**Adjusting share of Sr replaced by Ba to reach a chosen density in SrHfO3 (cubic perovskite)**

The question was at which share of Sr replaced by Ba the density of SrHfO3 (cubic perovskite) came to 7.36 g/cm³, within 0.03 g/cm³. This was answered by MACE-MPA-0 calculations in MACE 0.3.16. Only the settings 0, 25, 50 and 75 % were available for runs.

The first run, at 25 %, gave 7.55 g/cm³. Too high. With only one point the direction was not known, so a second run followed at 75 %, giving 7.94 g/cm³.

A linear estimate placed the target at about 1 %. The run was made at 0 % instead, as the nearest possible setting, and gave 7.35 g/cm³. That met the target within the tolerance. The search was closed after three runs.